Among 12 films that contain sulfur, I searched for the one whose surface energy is 0.596 J/m², with a tolerance of 0.010 J/m². I calculated the surface energy for each candidate in turn using r2SCAN+D4 in the unnamed code. The following table shows the mean nearest-neighbour distance of the candidates, as known from earlier calculations.

\begin{tabular}{lrrr}
\hline
candidate & crystal structure & film & mean nearest-neighbour distance (Å) \\
\hline
ZnBe3TeSe2S(010) & Cm & 11.4 Å & 2.194 \\
CdS(10-10) & wurtzite & 14.3 Å & 2.493 \\
Zn2Cd2SeS3(11-20) & R3m & 4.0 Å & 2.345 \\
Ag2S3(100) & Fdd2 & 6.0 Å & 2.218 \\
CaCu2S2(11-20) & P-3m1 & 7.7 Å & 2.364 \\
MgCdHg3S5(100) & Imm2 & 8.3 Å & 2.462 \\
Cu2SiS3(110) & Cmc2\_1 & 5.4 Å & 2.141 \\
AgGaS2(110) & I-42d & 6.0 Å & 2.280 \\
InAg2BS4(100) & I-4 & 5.5 Å & 2.123 \\
KAuS(100) & Cmcm & 12.5 Å & 2.605 \\
Cd2SeS(110) & I-42d & 8.4 Å & 2.517 \\
In2S3(10-10) & R-3c & 5.7 Å & 2.423 \\
\hline
\end{tabular}

I chose the next candidate based on earlier results for films that contain sulfur, where a larger mean nearest-neighbour distance usually comes with a lower surface energy. I began the search with MgCdHg3S5(100) and obtained 0.440 J/m². Since the result was below the target, I moved to a smaller mean nearest-neighbour distance and tried AgGaS2(110) (2.280 Å), which gave 0.603 J/m². This crystal matches the target of 0.596 J/m² within the tolerance, which ended my search.